### Search over pressure for a target volume per atom in Mg10GeBi (C2)

This search fixes the pressure for which Mg10GeBi (C2) reaches a volume per atom of 22.163 Å³, give or take 0.100 Å³. Calculations: MACE-MPA-0, MACE 0.3.16. We can run the calculations only at 0, 1.5, 3 and 4.5 GPa.

Starting point 0 GPa. Result: 22.881 Å³. The current value is too high. Because pressure lowers the volume per atom, the search continues with 3 GPa and gets 21.514 Å³. We fit a straight line to the last two runs, which hits the target near 1.6 GPa. The run at 1.5 GPa, closest to that, gives 22.146 Å³. This is within the tolerance, so the search stops here.